The question in this part is which of 10 crystals that contain molybdenum has a maximum zone-centre phonon frequency without LO shift of 542.4 cm⁻¹, within 20.0 cm⁻¹, where the maximum zone-centre phonon frequency without LO shift is calculated for one candidate at a time with MACE-MPA-0 in MACE. The mean atomic mass of every candidate is already known and is listed in the table below.

| candidate | structure | mean atomic mass (u) |
|---|---|---|
| La2MoN2O2 | P-6m2 | 62 |
| NbMoN2 | P321 | 54 |
| Ga2Fe3Mo3 | R-3m | 74 |
| VMoAs2 | P-6m2 | 74 |
| Co3MoGe4 | R3 | 70 |
| Ni2MoSn | Heusler | 83 |
| AgMo3 | Cu3Au type | 99 |
| WMo2N3 | Cmc2_1 | 70 |
| TaMo5N6 | C2/m | 62 |
| Cr7MoN8 | Cm | 36 |

Since earlier results for crystals that contain molybdenum show that a higher mean atomic mass generally comes with a lower maximum zone-centre phonon frequency without LO shift, this was used as a guide in the search.

The search begins with Ga2Fe3Mo3, for which the calculation gives 223.6 cm⁻¹.

As this is too low, a crystal with a lower mean atomic mass was needed, so Cr7MoN8 (mean atomic mass of 36 u) came next and gave 533.2 cm⁻¹.

As this falls within the allowed deviation from 542.4 cm⁻¹, this crystal is the one that was sought, and the search stopped here.